Among 10 crystals that contain silicon, we look for one whose minimum direct gap is 0.903 eV, to within 0.200 eV. Each candidate is calculated in turn with revPBE, using GPAW. The geometry of each crystal comes from an earlier relaxation with PBE, which is a different method from the one used here. The mean atomic mass is already known for all candidates. It is listed in the following table.

| candidate | mean atomic mass (u) |
|---|---|
| MgSiO3 (C2/c) | 20.08 |
| Si3GeC4 (P3m1) | 25.62 |
| ZnSiO3 (R32) | 28.29 |
| TiSi2O6 (C2) | 22.23 |
| WSiGeO6 (P2) | 42.28 |
| SiCO4 (Cmmm) | 17.35 |
| ZnSiO3 (Ibam) | 28.29 |
| Si2SnO6 (C2) | 30.10 |
| RuSi (P2_13) | 64.58 |
| SiO2 (rutile) | 20.03 |

Within crystals that contain silicon, earlier results show a higher mean atomic mass mostly paired with a smaller minimum direct gap, and this is what guides the choice here.

1. First we calculate ZnSiO3 (R32), which gives 3.482 eV.
2. Too high. Following the rule of thumb, we choose WSiGeO6, whose mean atomic mass of 42.28 u is higher, and find 0.973 eV.

This crystal is therefore the one we were looking for.